Target: a maximum zone-centre vibration frequency of 189.0 cm⁻¹ for GaSb (zinc blende), within 2.0 cm⁻¹. Setting: share of Sb replaced by Bi. Method: r2SCAN in the unnamed code. For this, the options are 0, 25, 50, 75 and 100 %, with nothing outside that list.

The first run, at 75 %, gives 197.4 cm⁻¹. That is above the target, and a single run does not show which way to move, so a second run is made at 25 %. It gives 214.6 cm⁻¹.

A straight line through the last two runs reaches the target at about 99 %. The nearest available setting is 100 %, which gives 189.5 cm⁻¹. This is close enough to 189.0 cm⁻¹, and the search ends.